# Finding a target minimum direct gap among crystals that contain gallium

We calculate the minimum direct gap of 14 crystals that contain gallium one by one with LDA in GPAW 26.7.0 until one lands within 0.10 eV of 1.96 eV. A prior PBEsol relaxation fixes the structures used here. The table below lists the known mean atomic mass of each candidate.

\begin{tabular}{lr}
\hline
candidate & mean atomic mass (u) \\
\hline
YScGaN3 (P3m1) & 40.9 \\
YGa4InN6 (Cm) & 47.2 \\
AlGa2InO6 (Cm) & 37.7 \\
AlGa2N3 (Cmc2\_1) & 34.7 \\
GaN (R-3m) & 41.9 \\
Ga2In3N5 (Cm) & 55.4 \\
Ga4SbP3 (Cm) & 61.7 \\
GaHO2 (Pnma) & 25.7 \\
ScAl2GaO6 (Cm) & 26.5 \\
Al4GaInN6 (Cm) & 31.4 \\
AlGaIn2Se6 (Cm) & 80.0 \\
GaInHgTe4 (I-4) & 127.9 \\
YAl2Ga4InN8 (Pm) & 40.5 \\
AlGaInAs3 (Imm2) & 72.7 \\
\hline
\end{tabular}

Earlier results show a trend within crystals that contain gallium. A higher mean atomic mass mostly comes with a smaller minimum direct gap, which points to the next candidate.

The first calculation, for GaInHgTe4, returns a minimum direct gap of 0.55 eV. Too low. The next choice is AlGaIn2Se6, with a lower mean atomic mass of 80.0 u, and it returns 0.74 eV. Below target. Next comes Ga2In3N5, with a lower mean atomic mass (55.4 u), and the result is 0.19 eV. The value for Ga2In3N5 goes the wrong way despite its mean atomic mass. The rule of thumb has limits, and the search carries on. To raise the value, we pick a crystal with a lower mean atomic mass, GaHO2 at 25.7 u. It gives 3.60 eV. From the last two results, a linear estimate gives a mean atomic mass of about 40.0 u. The closest candidate left is YAl2Ga4InN8 (40.5 u), which gives 1.55 eV. A straight line through the last two results puts the target at a mean atomic mass of about 37.5 u. The closest remaining candidate is AlGa2InO6, at 37.7 u, and it gives 1.93 eV. That result matches the target within the tolerance, and this crystal is the one the search looks for.